The task: find the pressure at which B6P (R-3m) has a c-axis lattice thermal conductivity at 300 K of 217.50 W/(m K), within 2.00 W/(m K). We use PBEsol in GPAW 26.7.0 for each run. Only a fixed set of settings can be run: 0, 5, 10 and 15 GPa.

Our first setting is 0 GPa. It gives 178.80 W/(m K). The first run sat at one end of the settings, and the value was too low. There is nowhere to go but the other way. So the next run uses 5 GPa, which gives 192.59 W/(m K).

Using a straight line through the last two runs, we expect the target near 14.0 GPa. The closest setting is 15 GPa, and it gives 218.55 W/(m K). Target met: 15 GPa gives 218.55 W/(m K). In total we made three runs.

Here are all the runs from above, in the order in which they were done.

```
pressure (GPa)  c-axis lattice thermal conductivity at 300 K (W/(m K))
0                                                               178.80
5                                                               192.59
15                                                              218.55
```